## Finding the pressure that gives Mg2Sn (antifluorite) a chosen volume per atom

This section looks for the pressure at which Mg2Sn (antifluorite) has a volume per atom of 25.462 Å³. A deviation of 0.080 Å³ is allowed. The calculations use revPBE in SIESTA. The calculations can only be done at 0, 1, 2 and 3 GPa.

I started at 1 GPa. This gives 26.548 Å³.

So far the result is too high. Since pressure lowers the volume per atom, the next setting should be 3 GPa. The run with 3 GPa gives 25.461 Å³.

This is within the tolerance. The search is complete.